For FeNi (P4/mmm), the shear strain between [110] and [001] is sought at which the mean nearest-neighbour distance equals 2.43 Å to within 0.01 Å. The calculations employ EAM and were run in LAMMPS. It should be noted that results can be obtained only at 0, +1.8, +3.6 and +5.4 %.

The initial run was made at +1.8 % and produced 2.41 Å.

As the value is too low and the direction of the dependence is not yet known, a second run followed at +5.4 %, with the result 2.36 Å.

On a straight-line estimate through the last two results, the target lies at about +0.4 %. The next run was therefore made at 0 %, the nearest possible setting, and gave 2.43 Å.

This lies within the tolerance of the target, and the search is concluded after three runs.